Which of 11 point defects in crystals that contain silicon has a substitution energy of 1.92 eV, within 0.10 eV? The substitution energy is calculated with r2SCAN in VASP for one candidate at a time. The table below lists the distance to the site's neighbours of every candidate, taken from earlier calculations.

```
candidate  crystal structure                      defect  mean distance to neighbours (Å)
HfSiC2                  P3m1   P-doped, cell of 32 atoms                            2.156
Si7C                      R3  Al-doped, cell of 32 atoms                            2.448
SiGe3O8                 Cmmm   N-doped, cell of 24 atoms                            1.884
TaSi2                 P6_422  Hf-doped, cell of 27 atoms                            2.730
SrSi2                 P4_132  Ge-doped, cell of 24 atoms                            2.461
YRh2Si2               I4/mmm  Au-doped, cell of 25 atoms                            2.507
BaPtSi3                 I4mm  La-doped, cell of 25 atoms                            3.333
Zr4Co7Si6              Im-3m   W-doped, cell of 34 atoms                            2.692
SiGe2SnO8               Imm2  Sb-doped, cell of 36 atoms                            2.038
Mg8SiGe3               Pm-3m  Sb-doped, cell of 24 atoms                            2.912
SrAlSi                 P-6m2  Sb-doped, cell of 24 atoms                            2.646
```

Within point defects in crystals that contain silicon, earlier results link a larger distance to the site's neighbours to a smaller value of substitution energy in most cases. The candidates are chosen accordingly.

The calculation for Ge-doped SrSi2, taken first, yields −0.12 eV. Too low a value calls for a smaller distance to the site's neighbours, so Sb-doped SiGe2SnO8 (2.038 Å) follows. It gives 2.64 eV. A linear estimate from the last two results puts the target near a distance to the site's neighbours of 2.148 Å. The nearest remaining candidate is P-doped HfSiC2 (2.156 Å), which yields 1.99 eV. This crystal fulfils the condition, which concludes the search.